Finding the strain along [110] under uniaxial stress that gives CdTe (zinc blende) a chosen density

Here we look for the strain along [110] under uniaxial stress at which the density of CdTe (zinc blende) equals 5.819 g/cm³, within 0.005 g/cm³, based on bond-order calculations in LAMMPS. Runs are available only at the following settings: -2.4, -1.2, 0, +1.2 and +2.4 %.

Starting at -2.4 %, the calculation gives 5.903 g/cm³. So far the result is too high. It is known that stretching a crystal usually lowers its density, which points the search toward 0 %. That run gives 5.846 g/cm³.

A linear estimate based on the last two runs suggests +1.1 %. Since +1.2 % is the nearest setting available, that is where the next run goes. It gives 5.819 g/cm³. This is close enough to 5.819 g/cm³, so no further runs are needed.